## Strain along [0001] under uniaxial stress as a control on the mean nearest-neighbour distance of NiSb (NiAs type)

Calculations with MACE-MPA-0 in MACE are used to determine the strain along [0001] under uniaxial stress at which NiSb (NiAs type) has a mean nearest-neighbour distance of 2.6402 Å, to within 0.0030 Å. Calculations are available only at the following settings: -2, -1, 0, +1 and +2 %.

The first run, at 0 %, gives 2.6109 Å. The current value is too low, and the physics offers a clear guide here: stretching a crystal usually moves its atoms apart. Following this, the search turns to +2 %, where the value is 2.6385 Å. With the result now inside the tolerance, the search ends. It required two runs in all.